Our task is to locate the strain along [001] under uniaxial stress that brings the transverse strain of LiCl (rock salt) to 0.5 %, within 0.1 %, by means of PBE calculations in CP2K. The search is restricted to the settings at which runs can be performed, namely -1.6, -0.8, +0.8 and +1.6 %.

A first calculation at +1.6 % gives a value of -0.4 %.

As the value found so far is too low and a crystal that is stretched in one direction usually shrinks across it, the search continues with -0.8 %. The result at this setting is 0.2 %.

A straight line through the last two runs reaches the target at about -2.00 %. The nearest available setting is -1.6 %, which gives 0.5 %.

This lies within the tolerance of the target, and the search ends here after three runs.